From 9 crystals of space group R-3m that contain oxygen, a crystal with a longitudinal speed of sound of 6.5 km/s, within 0.1 km/s, is to be found. Candidates are calculated singly with rigid-ion Morse in LAMMPS.

The following table gives the mean atomic mass of each candidate, known in advance.

```
candidate   mean atomic mass (u)
Zn2Ni3O5                      39
MgZnO2                        30
SnSiO4                        35
Mg5Zn2O7                      26
Cr3FeCo2O8                    33
Mg2Sc3AlO8                    24
Ti2Mn3NiO8                    32
BaGeO3                        52
LiAlO2                        16
```

The choice is guided by a trend seen in earlier results for crystals of space group R-3m that contain oxygen: as the mean atomic mass rises, the longitudinal speed of sound mostly falls.

A longitudinal speed of sound of 9.8 km/s is obtained for LiAlO2, the first candidate.

Too high. A higher mean atomic mass is chosen next, that of Zn2Ni3O5 (39 u), which yields 7.0 km/s.

This is too high, so a crystal with a higher mean atomic mass is taken next: BaGeO3, with 52 u. It gives 5.9 km/s.

For the target of 6.5 km/s, the search was concluded without a result. It is inferred from the computed values and the search rule that a mean atomic mass between 39 u and 52 u would be needed. No untried candidate is found in that window. The closest computed value, 7.0 km/s, belongs to Zn2Ni3O5.